The search covers 13 crystals of three elements, with a target density of 5.9 g/cm³ and a tolerance of 0.2 g/cm³. The density of one candidate at a time is calculated with SevenNet-l3i5 in SevenNet.

Known values of mean atomic mass for all candidates are given below.

```
candidate          mean atomic mass (u)
B7SbN6 (I-4m2)                       20
NbBiO5 (Cc)                          55
Al3Ni2Rh (P-3m1)                     50
ZrHf2C3 (Cmmm)                       81
W3MoB8 (P3m1)                        61
GeSn2C (R3m)                         81
Al6Co2Pt (P4/mmm)                    53
MgZn2O3 (C2)                         34
Sc3InO6 (Cm)                         35
Hf2SN2 (P-3m1)                       83
In4Sb3N (P-4m2)                     105
La2Si2O7 (Cmc2_1)                    41
Si2Ge3Pb (I-4m2)                     80
```

Earlier results for crystals of three elements show that a higher mean atomic mass mostly comes with a higher density. This trend guides the choice of candidates.

The search starts with ZrHf2C3, which gives 10.5 g/cm³.

The result is too high. The next candidate, MgZn2O3, has a lower mean atomic mass (34 u) and gives 4.6 g/cm³.

From a straight line through the last two results, the target corresponds to a mean atomic mass of about 44 u. The nearest candidate left is La2Si2O7, with 41 u. It gives 5.8 g/cm³.

The search ends here, since this crystal meets the target within the tolerance.